## Finding the biaxial strain in the (0001) plane that gives Na2MgSn (P6_3/mmc) the wanted volume per atom

For Na2MgSn (P6_3/mmc), which biaxial strain in the (0001) plane gives a volume per atom of 27.46 Å³ within 0.10 Å³? Calculations with PBEsol in SIESTA 5.4.2 answer this. We can run at -3, -1.5, 0, +1.5 and +3 % and at no other setting.

First run, at -3 %: 26.04 Å³.

Current result: too low. From physics, stretching a crystal usually gives it more volume. So the search moves to -1.5 %. Result: 26.72 Å³.

By a straight line through the last two results, the target lies at about +0.1 %. Closest setting: 0 %. It gives 27.41 Å³.

The target was 27.46 Å³. This result is within the tolerance, so the search stops.